This work finds, by PBE calculations with VASP, the biaxial strain in the (001) plane for which the density of HfNiSi (half-Heusler) equals 9.279 g/cm³ to within 0.010 g/cm³. Within this study, simulations are restricted to -2.25, -1.5, -0.75 and 0 %.

Starting from 0 %, the result is 9.110 g/cm³. Physical reasoning sets the next step: stretching a crystal usually lowers its density. As the value is too low, the search continues at -0.75 % and obtains 9.197 g/cm³. Next comes -1.5 %, the setting closest to the linear estimate of about -1.46 %. It gives 9.284 g/cm³. Since this matches the target of 9.279 g/cm³ within the tolerance, no further runs are needed.